### Looking through crystals of space group P4/mmm for a given density

We look for a density of 7.37 g/cm³, to within 0.30 g/cm³, among 16 crystals of space group P4/mmm, calculating the candidates one by one with SCAN in VASP 6.6.1.

Each candidate comes with a known mean atomic mass, as listed below.

| candidate | mean atomic mass (u) |
|---|---|
| TiTaCo6 | 72.80 |
| SnPb3Te3Se | 150.26 |
| ScTa | 112.95 |
| Ba2ScNbO6 | 50.85 |
| ScAlN2 | 24.99 |
| ZrAl2PbO6 | 44.84 |
| HfTiN2 | 63.59 |
| GaInS2 | 62.17 |
| Ti2SnPbO6 | 51.76 |
| TiAl2PbO6 | 40.50 |
| Ba2ZrTiO6 | 50.97 |
| AlIn | 70.90 |
| MnIr | 123.58 |
| Ca2MgPN | 29.89 |
| NaAs | 48.96 |
| SrHf2PbO6 | 74.78 |

Earlier results for crystals of space group P4/mmm show that those with a higher mean atomic mass mostly have a higher density, and we use this to guide the choice.

SnPb3Te3Se goes first, with a density of 7.71 g/cm³. To bring the result down, we choose MnIr, whose mean atomic mass is lower at 123.58 u. The calculation gives 15.89 g/cm³. The rule of thumb fails for MnIr, whose result lies further from the target. So the mean atomic mass is not all that counts. We continue. To bring the result down, we choose Ca2MgPN, whose mean atomic mass is lower at 29.89 u. The calculation gives 2.67 g/cm³. From the last two results, a straight line reaches the target at a mean atomic mass of about 63.20 u. We take HfTiN2 (63.59 u), the nearest remaining candidate, and get 10.03 g/cm³. Drawing a straight line through the last two points, we expect the target at a mean atomic mass of roughly 51.41 u. Ti2SnPbO6, with 51.76 u, is nearest among those left. Its result is 7.16 g/cm³. This crystal meets the target of 7.37 g/cm³ within the tolerance, which ends the search after five runs.